The goal here is to find, among 14 crystals of two elements, a crystal with a volume per atom of 38.0 Å³, within 0.9 Å³. Each candidate is calculated separately with PBE0 in the unnamed code.

The table below lists the mean atomic mass of each candidate, which is already known.

| candidate | mean atomic mass (u) |
|---|---|
| TiSe (NiAs type) | 63 |
| CdS (zinc blende) | 72 |
| SiO2 (P3_121) | 20 |
| GaAs (WC type) | 72 |
| SiO2 (P3_221) | 20 |
| CdSe (zinc blende) | 96 |
| SiGe (wurtzite) | 50 |
| TiSi (zinc blende) | 38 |
| CaF2 (fluorite) | 26 |
| CdTe (zinc blende) | 120 |
| SnSe (zinc blende) | 99 |
| ZrS2 (CdI2 type) | 52 |
| GeS2 (P4_2/nmc) | 46 |
| CdS (wurtzite) | 72 |

In earlier results for crystals of two elements, the mean atomic mass and the volume per atom mostly rise together, so a higher mean atomic mass points to a larger volume per atom. This guides the choice.

We begin with SiGe. Its volume per atom comes out as 21.3 Å³. The value lies below the target. We therefore choose a crystal with a higher mean atomic mass, namely SnSe (99 u), which gives 38.1 Å³. SnSe meets the target with 38.1 Å³, after two runs.